Among 12 crystals that contain copper, one with a mean nearest-neighbour distance of 2.5887 Å is sought. The tolerance is 0.0300 Å. Candidates are calculated one after the other with vdW-DF-cx in SIESTA. Each candidate's mean atomic mass is given in the following table.

| candidate | mean atomic mass (u) |
|---|---|
| AlCuO2 (P4/mmm) | 30.6 |
| Li2CuP (Heusler) | 27.1 |
| AlGaCu2O4 (P-3m1) | 36.0 |
| AlCuS2 (I-42d) | 38.7 |
| LaCuO3 (cubic perovskite) | 50.1 |
| Cu2Ir (P-3m1) | 106.4 |
| Cu3AuSn4 (P2/m) | 107.8 |
| Cu2O (Pn-3m) | 47.7 |
| ScCu3Se3 (R-3) | 67.5 |
| CuAg5Sn2 (Pmm2) | 105.0 |
| CaZn2Cu3 (Cmmm) | 60.2 |
| Cu2Ag (P-3m1) | 78.3 |

Earlier results for crystals that contain copper show a trend. Those with a higher mean atomic mass mostly have a larger mean nearest-neighbour distance. This guides the choice. The rule applies only to crystals that contain copper.

The search starts with ScCu3Se3. The result is 2.4713 Å. This lies below the target. The search moves to a higher mean atomic mass. The candidate is CuAg5Sn2 (105.0 u), and it gives 2.8677 Å. Linear estimate: the target lies at a mean atomic mass of about 78.6 u. Among those left, Cu2Ag is closest, with 78.3 u. It gives 2.5625 Å. That is the crystal looked for. No further candidates are needed.